The question is at which thickness of a film with (11-20) faces the ionisation energy of ZnTe (wurtzite) reaches 5.48 eV, within 0.02 eV. Calculations with PBEsol in VASP 6.6.1 answer it. Values can be obtained at 4.3, 6.4, 8.6 and 10.7 Å, but not in between.

The first setting is 8.6 Å. It gives 5.36 eV. The result is too low, but one run cannot show which way to move. A second run at 10.7 Å gives 5.29 eV. The value moved away from the target. So the next run is at 4.3 Å, on the other side. It gives 5.62 eV. Between 4.3 Å and 8.6 Å, the value passes the target. So 6.4 Å is tried next. It gives 5.47 eV. This lies close enough to the target of 5.48 eV. The search stops after four runs.